Consider BN (P-6m2). Calculations with LDA in SIESTA are used to find the strain along [11-20] under uniaxial stress at which its volume per atom equals 8.471 Å³, to within 0.006 Å³. In this exercise the calculations can be carried out only at the settings -1, -0.5, 0, +0.5 and +1 %, so the answer must be chosen from among these values.

The first run, at 0 %, gives 8.405 Å³. At this stage the value is too low. It is known that stretching a crystal usually gives it more volume, and so the setting +0.5 % should bring the value closer to the target. The run gives 8.436 Å³. The straight line through the two latest runs meets the target at about +1.06 %. Taking the nearest available setting, +1 %, we find 8.469 Å³. This falls within the tolerance, and with it the search ends after three runs in all.